## The electron affinity of films with (10-10) faces: looking for a match

Among 9 films with (10-10) faces, the search is for a crystal with an electron affinity of 4.01 eV, allowing 0.10 eV. Each candidate's electron affinity is computed in turn with r2SCAN+rVV10 in VASP. All structures entered the calculations already relaxed, the relaxation having been done with PBEsol.

Earlier calculations provide the band gap of each candidate, as listed below.

```json
[
  {"candidate": "SiC(10-10)", "crystal structure": "NiAs type", "film": "5.0 Å", "band gap (eV)": 0.3},
  {"candidate": "GaN(10-10)", "crystal structure": "wurtzite", "film": "8.3 Å", "band gap (eV)": 1.9},
  {"candidate": "ScGaO3(10-10)", "crystal structure": "P6_3/mmc", "film": "5.7 Å", "band gap (eV)": 1.8},
  {"candidate": "LiBr(10-10)", "crystal structure": "wurtzite", "film": "10.7 Å", "band gap (eV)": 5.7},
  {"candidate": "AlN(10-10)", "crystal structure": "wurtzite", "film": "13.5 Å", "band gap (eV)": 3.2},
  {"candidate": "Ge(10-10)", "crystal structure": "P6_3/mmc", "film": "6.9 Å, H-capped", "band gap (eV)": 1.2},
  {"candidate": "MgO(10-10)", "crystal structure": "wurtzite", "film": "14.3 Å", "band gap (eV)": 3.4},
  {"candidate": "SnC(10-10)", "crystal structure": "wurtzite", "film": "15.4 Å, H-capped", "band gap (eV)": 1.8},
  {"candidate": "InN(10-10)", "crystal structure": "wurtzite", "film": "12.3 Å", "band gap (eV)": 0.3}
]
```

For films with (10-10) faces, earlier work suggests a general tendency: where the band gap is larger, the electron affinity is mostly smaller. The search makes use of this.

1. The first calculation, for LiBr(10-10), yields 1.76 eV.
2. Too low, then. Moving to a smaller band gap leads to AlN(10-10) (3.2 eV), for which the calculation returns 2.73 eV.
3. The last result lies below the target, which points to a crystal with a smaller band gap. ScGaO3(10-10), at 1.8 eV, produces 4.17 eV.
4. The target should lie near a band gap of 2.0 eV, by a straight line through the last two results. GaN(10-10) has 1.9 eV, the nearest value left. The calculation gives 3.96 eV.

That matches the target of 4.01 eV, so this crystal is the one being looked for.